The task is to find the biaxial strain in the (001) plane at which Ga2O3 (C2/m) has a density of 5.98 g/cm³, to within 0.01 g/cm³. The density is calculated with PBEsol in Quantum ESPRESSO. We are restricted to runs at -1.2, 0, +1.2 and +2.4 %.

We start at 0 %. The result is 5.89 g/cm³.

It is known that stretching a crystal usually lowers its density. Since the value so far is too low, this points the search toward -1.2 %, and that setting gives 5.98 g/cm³. Since this value lies within the tolerance, no further run is needed.